The aim was a strain normal to the plane of 0.926 % for ZrMoN2 (P-6m2), with a tolerance of 0.080 %, reached by varying the biaxial strain in the (0001) plane. All runs were done in VASP 6.6.1 at the PBE level. Runs were available for -1.5, -0.75, +0.75 and +1.5 %, and only for these.

The run at -0.75 % came first and yielded 0.428 %. It is known that a crystal that is stretched in a plane usually gets thinner across it. With the value too low, -1.5 % was chosen next and gave 0.872 %. With this the target of 0.926 % was met within the tolerance, and the search stopped.